Finding the pressure at which Sr3Hf2SnO9 (P4/mmm) has a given volume per atom

We want the volume per atom of Sr3Hf2SnO9 (P4/mmm) to be 13.862 Å³, within 0.030 Å³. The question is which pressure gives this. Calculations with PBE in VASP answer it. The allowed settings are 0, 2.5, 5 and 7.5 GPa. We cannot run a calculation at any other setting.

Start with 0 GPa. The calculation returns 14.085 Å³.

We have a value that is too high. It is known that pressure lowers the volume per atom. This points to 2.5 GPa as the next setting. That run gives 13.869 Å³. This meets the target of 13.862 Å³ within the tolerance. The search took two runs.